Objective: find the biaxial strain in the (111) plane at which the minimum direct gap of InP (zinc blende) reaches 0.60 eV within 0.01 eV. Each run is a PBEsol calculation in FLEUR. Runs are available only at the following settings: -1, 0, +1 and +2 %.

Run 1, at 0 %: 0.56 eV. Since the value falls short of the target and a single point gives no slope, a run at +1 % follows. Result: 0.42 eV. Since the last step increased the deviation, the search moves to −1 %, on the other side. It gives 0.60 eV. This is within the tolerance, and the search ends.